The question is which pressure gives SrGeO3 (R32) a lattice parameter c of 13.70 Å, allowing a deviation of 0.02 Å. I answer it with LAMMPS 22 Jul 2025, at the rigid-ion Morse level. Calculations can be done at 0, 5, 10, 15 and 20 GPa and at no other settings.

Beginning with 0 GPa, I get 13.84 Å. I next try 10 GPa, because the current value is too high and pressure usually shortens the lattice parameters. The run gives 13.60 Å.

Drawing a straight line through the two latest results, I expect the target at roughly 5.8 GPa. The nearest setting I can use is 5 GPa. It gives 13.71 Å. This is within the tolerance, so I stop here.